### Tuning the volume per atom of Ti3AlN (Pm-3m) by biaxial strain in the (111) plane

A series of r2SCAN calculations in GPAW 26.7.0 was undertaken to establish the biaxial strain in the (111) plane at which the volume per atom of Ti3AlN (Pm-3m) lies within 0.040 Å³ of 14.099 Å³. The runs are restricted to -3, -1.5, 0, +1.5 and +3 %, and no other settings are available.

The initial run was made at 0 % and produced 13.956 Å³. The value obtained so far is too low. Since stretching a crystal usually gives it more volume, the next run was made at +1.5 %, which gives 14.123 Å³. The search is therefore complete, having required two runs in total.